Calculations with PET-OMat-S in UPET were used to find the strain along [111] under uniaxial stress at which Co3Au (Cu3Au type) attains a mean nearest-neighbour distance of 2.6158 Å, within 0.0010 Å. Results can be obtained at 0, +1.5, +3 and +4.5 %, and at no other settings.

The calculation at +1.5 %, the first of the series, gave 2.6075 Å. As the value was too low and the direction of change was not yet known, a second run was made at 0 %. It gave 2.6161 Å. The target of 2.6158 Å was thus met within the tolerance, and no further runs were made.